Our question concerns ZnSe (zinc blende): what pressure brings its minimum direct gap to 2.034 eV, give or take 0.010 eV? To find out, we run r2SCAN+D3(BJ) calculations in VASP. Only 0, 0.5, 1 and 2 GPa are available as settings for the runs, and any answer must be chosen from among them.

We begin with a run at 0 GPa, which gives 1.938 eV.
Run one took an extreme setting and fell short. Settings on one side are all that is left. Trying 1 GPa gives 2.001 eV.
The linear estimate based on the last two runs is about 1.52 GPa. Since 2 GPa is the nearest setting we have, we run there and find 2.061 eV.
The search ends without a match. The neighbouring settings 1 GPa and 2 GPa give results on either side of the target of 2.034 eV, but neither falls within the tolerance. The closer of the two is 2 GPa, with 2.061 eV, and a straight line between the two results would reach the target at about 1.55 GPa.

Taken together, the calculations above make up the following list of runs, given in chronological order.

| pressure (GPa) | minimum direct gap (eV) |
|---|---|
| 0 | 1.938 |
| 1 | 2.001 |
| 2 | 2.061 |